The question here is at which thickness of a film with (10-10) faces the minimum direct gap of AlN (wurtzite) reaches 3.20 eV, within 0.01 eV. We answer it with r2SCAN calculations in VASP 6.6.1. Before any of this, the structures had already been relaxed with PBE. The settings we can run are 8.1, 10.8, 13.5 and 16.3 Å, and those are the only ones available to us.

The first run is at 8.1 Å, and it gives 3.09 eV. Starting at the edge of the available settings gave a value below what we want. Nothing lies past that edge, so the search can only continue inward, with 13.5 Å. That run gives 3.28 eV. The runs at 8.1 Å and 13.5 Å bracket the target. At 10.8 Å, between them, we get 3.21 eV. That meets the target: at 10.8 Å the value is 3.21 eV, close enough to 3.20 eV. It took three runs in total.